Target: a minimum direct gap of 2.2 eV, within 0.1 eV, among 9 crystals that contain arsenic. Candidates are computed in turn with PBE in FLEUR. The structures were relaxed beforehand with PBEsol, a different method.

Already known for all candidates is the mean atomic mass:

| candidate | structure | mean atomic mass (u) |
|---|---|---|
| AlIn3As4 | P-43m | 83.9 |
| RbPb2AsBr2 | P-6m2 | 122.4 |
| MgSnAs2 | I-42d | 73.2 |
| ZnSiAs2 | I-42d | 60.8 |
| SrCdAsF | P4/nmm | 73.5 |
| Al2GaSb2As | I-4m2 | 73.7 |
| AlInAsP | Pmm2 | 61.9 |
| AlGa2As2P | I-4m2 | 57.9 |
| BAs | wurtzite | 42.9 |

For crystals that contain arsenic, earlier results suggest that the minimum direct gap is mostly smaller where the mean atomic mass is higher, so the choice follows the mean atomic mass.

Al2GaSb2As comes first. Its minimum direct gap is 0.4 eV. To go up, the next choice is AlGa2As2P, whose mean atomic mass of 57.9 u is lower. It gives 1.3 eV. The result is too low. Next comes BAs, whose mean atomic mass is lower (42.9 u). It gives 2.2 eV. The result meets the target of 2.2 eV, which ends the search with this crystal.